Runs with r2SCAN in the unnamed plane-wave code determine at which pressure the lattice parameter c of BaHfAl2O6 (P4/mmm) comes to 7.387 Å, within 0.005 Å. Calculations are available only at 0, 2.5, 5 and 7.5 GPa.

The run at 7.5 GPa comes first and gives 7.358 Å.

Because pressure usually shortens the lattice parameters, a value that is too low points to the next setting, 2.5 GPa. It gives 7.416 Å.

A straight line through the two latest results meets the target near 5.0 GPa, so 5 GPa is run next. It gives 7.386 Å.

This satisfies the target within tolerance, and the search ends.